Which of 14 point defects in crystals that contain hafnium has a change in volume per atom of 0.4 %, within 0.1 %? The change in volume per atom is calculated with rev-vdW-DF2 in VASP, one candidate at a time. The distance to the site's neighbours of each candidate, known from earlier calculations:

```
candidate    crystal structure                                              defect  mean distance to neighbours (Å)
ZrHf3Te4Se4               P3m1                           P-doped, cell of 36 atoms                             2.54
Hf3Te3Se2S                P3m1                                            16.7% Cl                             2.66
ZrHfSe4                  P-3m1  6.25% Br, +1.5% biaxial strain in the (0001) plane                             2.82
Hf2TaSe6                 P-3m1                          Cl-doped, cell of 36 atoms                             2.77
Zr2HfSe6                 P-31m                          Sn-doped, cell of 27 atoms                             2.75
HfPt2SnSe8                P2/m                          Ga-doped, cell of 24 atoms                             2.65
HfMoTe2S2                P-6m2                                            12.5% Bi                             3.26
ZrHf2Se4S2                P3m1                          Mo-doped, cell of 36 atoms                             2.54
ZrHf2Se3S3                P3m1                          Cl-doped, cell of 36 atoms                             2.68
ZrHf2Te2Se4               P3m1                           P-doped, cell of 36 atoms                             2.56
HfS2                 CdI2 type                          Te-doped, cell of 27 atoms                             2.86
HfSnSe2S2                 P3m1                          Fe-doped, cell of 24 atoms                             2.45
HfSn4Se10                P-3m1                                              25% Bi                             2.88
HfTaTe2S2                 P3m1                                              25% Br                             2.74
```

Earlier results show a pattern for point defects in crystals that contain hafnium. Those with a larger distance to the site's neighbours mostly also have a larger change in volume per atom, which guides the next pick.

HfSn4Se10 with 25% Bi is run first and yields 0.7 %. Too high, so next is Te-doped HfS2, with its smaller distance to the site's neighbours (2.86 Å). It comes out at 3.1 %. Te-doped HfS2 goes the wrong way despite its distance to the site's neighbours. Other factors count too, and the search continues. Since the result is too high, I chose a crystal with a smaller distance to the site's neighbours next, namely P-doped ZrHf3Te4Se4 (2.54 Å), and it gives -0.6 %. The last two results, on a straight line, call for a distance to the site's neighbours near 2.63 Å. Ga-doped HfPt2SnSe8 comes closest with 2.65 Å and gives -1.0 %. The result for Ga-doped HfPt2SnSe8 moved away from the target, against the rule of thumb. Distance to the site's neighbours is not all that counts. The search goes on. To bring the value up, ZrHfSe4 with 6.25% Br follows, whose distance to the site's neighbours of 2.82 Å is larger. Result: 0.5 %. This crystal is the one looked for, found after five runs.